This section follows a search among 13 crystals of space group R3m for an elastic constant C33 of 54 GPa, within 10 GPa, in which the candidates are calculated one at a time with SevenNet-l3i5 in SevenNet. As a starting point, the following table lists the volume per atom for each candidate, as known from earlier calculations.

```
candidate    volume per atom (Å³)
Al2Cu2Pt                     14.1
MgGaInS4                     22.1
TaNb2Co7Mo3                  13.2
YAgTeS                       25.0
V2CoNiSi8                    13.8
Cd5Te2Se2S                   31.6
GaInAsN                      19.6
MgRuN2                       12.7
Ga5SbAs3P                    24.2
Ti2SiN                       12.5
ZnSiN2                       10.7
CdCoSi2As2                   17.6
MgScGa3CdO8                  11.8
```

Earlier results for crystals of space group R3m show that those with a larger volume per atom mostly have a lower elastic constant C33. This guides the choice among the candidates. The first candidate is Ti2SiN, whose elastic constant C33 comes out as 295 GPa. Since the result exceeds the target, we turn to a larger volume per atom and take Ga5SbAs3P, with 24.2 Å³, which gives 104 GPa. A linear estimate through the last two points gives a volume per atom of about 27.3 Å³ for the target. The remaining candidate closest to this is YAgTeS, with 25.0 Å³, and the calculation gives 59 GPa. This is the crystal that was sought, and the search ends here.